We want to find the shear strain between [001] and [110] at which Li3Sb (Fm-3m) has a mean nearest-neighbour distance of 2.742 Å, with a tolerance of 0.004 Å. To do this, we run PBEsol calculations in VASP 6.6.1 at several settings. Runs were not possible at arbitrary settings. We could use 0, +1.8, +3.6 and +5.4 % and no others.

The first run, at 0 %, gives 2.811 Å.

With the starting setting at one extreme and its result too high, the remaining options all lay in one direction. Following that direction, +1.8 % was run next and gave 2.787 Å.

Assuming the result changes linearly through the last two runs, the target lies at about +5.2 %. Using the nearest possible setting, +5.4 %, we obtain 2.739 Å.

The value is within the tolerance, which completes the search after three runs.